The task is to find the strain along [111] under uniaxial stress that brings the band gap of MgSe (rock salt) to 1.636 eV within 0.010 eV. I use LDA in SIESTA for each run. For the calculations, I am limited to -3, -2, -1 and 0 %.

A first run at 0 % yields 1.798 eV. Starting from the extreme setting gave a value that is too high, so I move inward to −2 %. The result is 1.639 eV. The result lies within the tolerance, and I end the search.